The band gap of 11 crystals that contain cadmium is calculated one by one with r2SCAN+rVV10 in the unnamed plane-wave code until one comes to 1.6 eV within 0.1 eV. The geometries were relaxed with PBEsol prior to these calculations.

The mean atomic mass is already known for each candidate:

```
candidate      structure  mean atomic mass (u)
MnCd2S3            I-4m2                 62.66
ZnCdSeS              R3m                 72.21
Cd3Ni3Te4             Pm                102.37
Zn5Cd5Te8S2           Cm                 98.69
CdPbTe2               Cm                143.70
ZnCd2HgS4             Cm                 77.38
CdPbS2                Cm                 95.93
CdNi3N             Pm-3m                 60.50
Mg4Cd4Te3SeS4       Imm2                 71.05
MnCdC2O6             R-3                 28.74
La2CdPd2          P4/mbm                120.61
```

Earlier results for crystals that contain cadmium show that those with a higher mean atomic mass mostly have a smaller band gap. This trend guides the choice of candidates, and it applies only to crystals that contain cadmium.

The first candidate is Mg4Cd4Te3SeS4, with a band gap of 1.4 eV. Below target, so a lower mean atomic mass is needed. MnCd2S3, at 62.66 u, gives 1.7 eV. With this result the crystal meets the target of 1.6 eV, after two runs in all.